A crystal with a set ionisation energy among films with (11-20) faces

Goal: find among 15 films with (11-20) faces one with an ionisation energy of 4.269 eV within 0.100 eV. Candidates are calculated one after another using PBEsol in the unnamed plane-wave code.

Table of band gaps, one per candidate, from earlier calculations:

```
candidate          crystal structure                     film  band gap (eV)
AlBN2(11-20)                       –   8 Å, Al at the surface           2.41
SrTa2O6(11-20)                 P-31m                   10.6 Å           4.19
K2PtC2(11-20)                  P-3m1                   10.2 Å           0.61
RbSbF6(11-20)                    R-3                    3.9 Å           5.60
La3YO6(11-20)                   P3m1                    3.8 Å           2.81
SnPb2Se3(11-20)                P-3m1                    8.5 Å           0.73
Mg2Zn3S5(11-20)                  R3m                    3.9 Å           3.09
Si3Ge(11-20)                     R3m         11.6 Å, H-capped           0.82
Al2InAsP2(11-20)                P3m1                    4.0 Å           1.96
Zn2Cd2SeS3(11-20)                R3m                   10.0 Å           1.68
SrMg2As2(11-20)                P-3m1                   13.2 Å           1.21
Ga4InAs5(11-20)                  R3m                    4.1 Å           1.51
Sc2InCu3O6(11-20)                  –  10 Å, In at the surface           0.98
MgHfIn2O6(11-20)               P-3m1                    3.5 Å           2.12
ZnHgSeS(11-20)                  P3m1                   10.1 Å           1.05
```

For films with (11-20) faces, earlier results link band gap and ionisation energy. A larger band gap mostly means a higher ionisation energy. The next candidate is chosen on that basis.

The search starts with Mg2Zn3S5(11-20), which gives 6.366 eV.

Too high. So the next pick has a smaller band gap. Ga4InAs5(11-20), with 1.51 eV, gives 5.221 eV.

The value is too high, so the search moves to a smaller band gap. K2PtC2(11-20) has 0.61 eV, and its result is 2.338 eV.

Drawing a straight line through the last two results gives a band gap of about 1.21 eV. SrMg2As2(11-20), at 1.21 eV, is the nearest candidate left. Its result is 4.269 eV.

This is the crystal the search was for. The search ends.